The thickness of a film with (111) faces at which the electron affinity of CdF2 (fluorite) equals 4.697 eV, to within 0.009 eV, is found by calculations in VASP 6.6.1 with revTPSS. Before these calculations, the structures were relaxed with r2SCAN. Only the following settings are available for calculation: 6.2, 9.3, 12.5 and 15.6 Å.

Starting at 12.5 Å gives 4.837 eV. Too high. To find the direction, a second run follows at 6.2 Å, with the result 4.694 eV. The result lies within the tolerance, and the search stops here, after two runs.